Calculations with MACE-MPA-0, performed in MACE for one candidate at a time, are used to find which of 13 crystals of space group I2_12_12_1 has a volume per atom of 21.52 Å³ to within 0.70 Å³. For all candidates, the mean atomic mass is available in advance, as shown below.

| candidate | mean atomic mass (u) |
|---|---|
| ZnSiSbP | 61.55 |
| ZnCdSeO | 68.19 |
| MgGeSbAs | 73.40 |
| ZnCdTeSe | 96.09 |
| SiSn | 73.40 |
| MgZnGeO4 | 32.33 |
| SnSeS | 76.58 |
| MgZnSiO4 | 25.97 |
| Zn2HgSe3 | 94.71 |
| InAuSeS | 105.71 |
| SiGe | 50.36 |
| LiInTeSe | 82.08 |
| Al3GaSb4 | 79.71 |

The choice of candidates is guided by earlier results for crystals of space group I2_12_12_1, in which a higher mean atomic mass mostly accompanies a larger volume per atom. For Al3GaSb4, the first candidate, the volume per atom comes out as 29.87 Å³. This is too high, so a crystal with a lower mean atomic mass is taken next. The choice is SiGe, with a mean atomic mass of 50.36 u, and it gives 21.71 Å³. The search among the crystals is therefore complete, with this crystal meeting the target of 21.52 Å³.